Finding the right share of As replaced by P for a target mean nearest-neighbour distance in Ga3CuAs2Te2 (P-4m2)

My question here is simple: what share of As replaced by P brings the mean nearest-neighbour distance of Ga3CuAs2Te2 (P-4m2) to 2.4389 Å, give or take 0.0020 Å? To find out, I ran PBEsol calculations in VASP. The settings available to me were limited to 0, 25, 50, 75 and 100 %.

I began with 25 %, which gives 2.4629 Å.

That is too high, and one run does not tell me which way to go, so I tried 0 % next. It gives 2.4894 Å.

A straight line through the last two runs reaches the target at about 48 %. The nearest setting available is 50 %, and it gives 2.4457 Å.

The direction was right, the distance too short. At 75 %, further on, I get 2.4389 Å.

Since this is within the tolerance, there was no need for another run.